Here are 11 crystals that contain strontium. We want one whose effective hole mass comes to 1.266 mₑ, within 0.050 mₑ. Candidates are calculated one after another with r2SCAN in GPAW.

The following table shows the minimum direct gap of each candidate. These values come from earlier calculations.

| candidate | structure | minimum direct gap (eV) |
|---|---|---|
| Sr2HfTiO6 | Amm2 | 3.313 |
| Na2SrPbS4 | I-42m | 2.113 |
| BaSrZnP2 | Cmc2_1 | 1.083 |
| Sr2TiPbO6 | Fm-3m | 2.461 |
| Sr3Zr2PbO9 | P4/mmm | 2.321 |
| Sr2MgPb2O7 | P-42_1m | 1.828 |
| SrMgSe2 | P4/mmm | 1.600 |
| Sr3AlAs3 | Cmce | 1.321 |
| Ba2SrSi6N2O12 | P3 | 5.596 |
| Sr2ZrO4 | I4/mmm | 3.940 |
| BaSr2Hf3O9 | P4/mmm | 4.530 |

Earlier results for crystals that contain strontium show a pattern. Those with a larger minimum direct gap mostly have a larger effective hole mass. That helps steer the search.

We start with BaSrZnP2. The calculation gives 0.367 mₑ.

The result falls short. We turn to a crystal with a larger minimum direct gap: Sr2HfTiO6, at 3.313 eV. Its result is 1.328 mₑ.

That is too high, so the next candidate should have a smaller minimum direct gap. The choice is Sr2TiPbO6, whose minimum direct gap is 2.461 eV. It gives 1.194 mₑ.

What the search needed was a crystal with a minimum direct gap between 2.461 eV and 3.313 eV. Both the results so far and the rule guiding the search point to that range. Among the candidates not yet tried, none lies inside it. Sr2HfTiO6 came nearest, with 1.328 mₑ.